Which of the 10 crystals of space group R-3m that contain sulfur has a maximum zone-centre phonon frequency without LO shift of 325 cm⁻¹? A result within 10 cm⁻¹ is accepted, and the maximum zone-centre phonon frequency without LO shift is obtained for each candidate separately from PBEsol calculations in Quantum ESPRESSO. Earlier calculations provide the mean nearest-neighbour distance for every candidate, as given in the following table.

```
candidate,mean nearest-neighbour distance (Å)
Ba2SO,2.90
RbLaS2,3.00
AlAuS2,2.31
Cs2ZnS2O6,1.88
NaCrS2,2.51
NaYS2,2.77
MgHgS2,2.38
RbYS2,2.88
Ge2SeS,2.71
Pb2SeS,2.98
```

For crystals of space group R-3m that contain sulfur, earlier results indicate that the maximum zone-centre phonon frequency without LO shift is mostly lower where the mean nearest-neighbour distance is larger. This trend is used in choosing the next candidate. For NaYS2, taken first, the maximum zone-centre phonon frequency without LO shift comes out as 272 cm⁻¹. A value below the target calls for a crystal with a smaller mean nearest-neighbour distance. The choice falls on Ge2SeS (2.71 Å), which yields 199 cm⁻¹. The outcome for Ge2SeS moves away from the target, so the mean nearest-neighbour distance is seen to be an imperfect guide. The search is continued with the remaining candidates. A value below the target calls for a crystal with a smaller mean nearest-neighbour distance. The choice falls on MgHgS2 (2.38 Å), which yields 382 cm⁻¹. From a linear estimate based on the last two results, the target should be met at a mean nearest-neighbour distance near 2.48 Å. The closest candidate left is NaCrS2, with 2.51 Å, for which 320 cm⁻¹ is obtained. The search is concluded here, as this crystal gives the required value.